The aim is to find the biaxial strain in the (110) plane at which Ba2SnO4 (I4/mmm) has a density of 6.939 g/cm³ within 0.030 g/cm³, using rigid-ion Morse calculations in LAMMPS. Runs are available only at -3, -1.5, 0, +1.5 and +3 %.

At 0 %, the starting point, the result is 6.630 g/cm³.

The current value is too low, and stretching a crystal usually lowers its density. This points to −3 % as the next setting. It gives 6.920 g/cm³.

The result matches the target of 6.939 g/cm³ within the tolerance, so the search stops after two runs.